This search goes through 13 crystals of space group P4/mmm until one reaches an elastic constant C11 of 144.86 GPa within 10.00 GPa. Calculations use MACE-MPA-0 in MACE, one candidate at a time.

Known values of mean nearest-neighbour distance from earlier calculations are collected here for all candidates.

<table>
<tr><th>candidate</th><th>mean nearest-neighbour distance (Å)</th></tr>
<tr><td>Al4CoPtRh2</td><td>2.5626</td></tr>
<tr><td>LuMgNO</td><td>2.2160</td></tr>
<tr><td>Ba3ZnP2O</td><td>2.5085</td></tr>
<tr><td>LiYHf2O6</td><td>2.1926</td></tr>
<tr><td>BaSrBiSb5</td><td>3.4939</td></tr>
<tr><td>BaTa2PbO6</td><td>2.2190</td></tr>
<tr><td>Ba3ZrHf2O9</td><td>2.2788</td></tr>
<tr><td>SrMgTe2</td><td>3.2079</td></tr>
<tr><td>NbVSiC</td><td>2.2883</td></tr>
<tr><td>Ti4Au3Ir</td><td>2.7549</td></tr>
<tr><td>Al3FeCo4</td><td>2.4614</td></tr>
<tr><td>HfTaNb2C4</td><td>2.2641</td></tr>
<tr><td>FeNi4Ir2Ge</td><td>2.5361</td></tr>
</table>

Previous results for crystals of space group P4/mmm show mean nearest-neighbour distance and elastic constant C11 moving in opposite directions in most cases, with a larger mean nearest-neighbour distance usually paired with a lower elastic constant C11. This guides the selection.

The search begins with NbVSiC, whose elastic constant C11 is 379.50 GPa.

That is too high, so a crystal with a larger mean nearest-neighbour distance comes next: Ti4Au3Ir, with a mean nearest-neighbour distance of 2.7549 Å. It gives 138.81 GPa.

This is the crystal the search was looking for.